## Value of the strain along [100] under uniaxial stress for a chosen band gap in ZrTiI2N2 (Pmm2)

The band gap of ZrTiI2N2 (Pmm2) should reach 0.624 eV, within 0.007 eV. The strain along [100] under uniaxial stress needed for this is found from r2SCAN+rVV10 calculations in VASP 6.6.1. Structural relaxation preceded these calculations and used PBE+D3(BJ). Calculations are available only at the following settings: -2.4, -1.6, -0.8 and 0 %.

A first run is made at 0 %. It gives 0.715 eV. Because the first setting lay at the limit of the range and the value came out too high, only one side is left to search. The run at -1.6 % gives 0.621 eV. This is within the tolerance, which ends the search after two runs.